**Finding a crystal of the desired band gap among crystals that contain cadmium**

The search covered 10 crystals that contain cadmium, and the aim was a band gap of 0.92 eV, within 0.06 eV. The band gap was obtained for each candidate in turn with PBEsol in GPAW 26.7.0. Relaxation of the crystal structures had been carried out earlier, with PBE.

The values of the mean atomic mass, known in advance for each candidate, are collected below.

```
candidate           mean atomic mass (u)
Mg2Cd2HgTe5 (P3m1)                   111
Mg2Cd3Te4Se (Cm)                      98
VInCd2As4 (I-4)                       86
Lu2ScCd9 (P-3m1)                     117
Cd3Te2Se (P-3m1)                     112
Zn7CdS8 (P3m1)                        52
CdTe (P6_422)                        120
MgZnCdTe3 (P3m1)                      97
ZnCdSn4O6 (Cm)                        62
Be3CdS4 (P3m1)                        33
```

For crystals that contain cadmium, earlier work had found that the band gap tended to be smaller when the mean atomic mass was higher. This served as a guide in choosing candidates.

For Be3CdS4, the first candidate, the band gap was 1.80 eV. The value lay above the target. The next candidate therefore had a higher mean atomic mass: ZnCdSn4O6, with 62 u, which gave 0.96 eV. It was thus the crystal that had been looked for, with a result matching the target of 0.92 eV.